Pressure as a means of setting the density of SiH9C3Cl (P2_1/m)

The question addressed here is what pressure gives SiH9C3Cl (P2_1/m) a density of 1.39 g/cm³, allowing a deviation of 0.02 g/cm³. It is answered by calculations with r2SCAN+D3(BJ) in the unnamed plane-wave code. Only the following settings can be computed: 0, 2, 4 and 8 GPa.

The search begins at 4 GPa, where the result is 1.50 g/cm³. So far the value is too high. It is known that pressure raises the density. The search therefore continues with 0 GPa, and the result is 1.19 g/cm³.

From a linear estimate based on the last two runs, about 2.6 GPa is expected to give the target. The calculation is therefore run at 2 GPa and returns 1.39 g/cm³. As this lies within the tolerance around the target value, 1.39 g/cm³, the search stops here after three runs.